The task: among 15 crystals that contain titanium, find one with a mean nearest-neighbour distance of 1.806 Å, within 0.030 Å. Each candidate takes a WC calculation in SIESTA, run one after another. This table lists the known mean atomic mass of each candidate.

```
candidate   structure  mean atomic mass (u)
HfTi3Si3Ge         Pm                 59.87
ZrTi5           P-6m2                 55.09
Ti3AlSi         Pm-3m                 39.73
La3Sc2TiO9       Cmmm                 46.57
TiTaC2           R-3m                 63.21
ZrTi2TaSi4       Pmmm                 60.03
BaTi2PbO6        Amm2                 53.63
ZrTiO4          P-4m2                 33.85
Sr2TiVO6       P4/mmm                 37.00
TiSiN2O            Cc                 23.99
TiO2           P3_221                 26.62
La2TiBiO6      P4/mmm                 63.07
TiSi2            Fddd                 34.68
ZrHfTi2Si4       Pmmm                 59.72
TiMoN2       P6_3/mmc                 42.96
```

Earlier results for crystals that contain titanium show that those with a higher mean atomic mass mostly have a larger mean nearest-neighbour distance. We use this to guide the choice.

1. Starting with ZrTiO4, we get a mean nearest-neighbour distance of 1.990 Å.
2. Too high. We pick a crystal with a lower mean atomic mass, TiO2 (26.62 u), and get 1.809 Å.

That is close enough to the target of 1.806 Å, so this crystal is the answer.